The task is to find, among 15 crystals that contain silver, a crystal with a formation energy of -0.518 eV/atom, give or take 0.030 eV/atom. We compute the candidates one by one with r2SCAN in GPAW.

The mean atomic mass of each candidate is already known:

| candidate | mean atomic mass (u) |
|---|---|
| Mg3Ag2P2S (P4/mmm) | 47.8 |
| Zr4CuAg (C2/m) | 89.4 |
| Ni3Ag3Sn2 (P4mm) | 92.1 |
| K2AgAs (Cmcm) | 65.2 |
| InCuAg2 (Pmn2_1) | 98.5 |
| CdAg2SnS4 (I-42m) | 71.9 |
| MgAg (Cmcm) | 66.1 |
| AlAgTeS (C2) | 73.6 |
| AlNi2Cu3AgSn (Pmm2) | 70.2 |
| InAg4Au2Sn (P3m1) | 132.4 |
| NiCu4AgSn2 (Pm) | 82.3 |
| Cu2Ag (P-3m1) | 78.3 |
| ScAgTeS (I2_12_12_1) | 78.1 |
| Ag2PbPBr (Cmmm) | 106.8 |
| CuAgSnBi (P3m1) | 124.8 |

Earlier results for crystals that contain silver show that a higher mean atomic mass mostly goes with a higher formation energy. This guides the choice.

We calculate Ni3Ag3Sn2 first and get 0.045 eV/atom. Since the result is too high, the next candidate has a lower mean atomic mass: Mg3Ag2P2S, at 47.8 u, giving -0.572 eV/atom. This is too low, so we pick a crystal with a higher mean atomic mass: MgAg, at 66.1 u. It gives -0.154 eV/atom. This is too high, so we pick a crystal with a lower mean atomic mass: K2AgAs, at 65.2 u. It gives -0.504 eV/atom. This crystal is the one we were looking for.